Reaching a set density in Hf4Co4Ge7 (I4/mmm) by adjusting the biaxial strain in the (001) plane

This section searches for the biaxial strain in the (001) plane at which Hf4Co4Ge7 (I4/mmm) has a density of 10.78 g/cm³, within 0.02 g/cm³. The runs use PBE in the unnamed code. No values are stored for settings other than -1, -0.5, 0, +0.5 and +1 %.

At 0 %, the starting run gives 10.67 g/cm³. So far the result is too low, and stretching a crystal usually lowers its density. This points to -1 % as the next setting. It gives 10.83 g/cm³.

A linear estimate from the previous two runs gives about -0.69 %. Next comes -0.5 %, the nearest available setting, with 10.75 g/cm³. Although the target of 10.78 g/cm³ lies between the results for -1 % and -0.5 %, no available setting reaches it within the tolerance. These two settings are neighbours. The closest result belongs to -0.5 %, at 10.75 g/cm³, and interpolating linearly gives about -0.69 % for the target.

All runs from the description above are collected here in the order of execution.

| strain (%) | density (g/cm³) |
|---|---|
| 0 | 10.67 |
| -1 | 10.83 |
| -0.5 | 10.75 |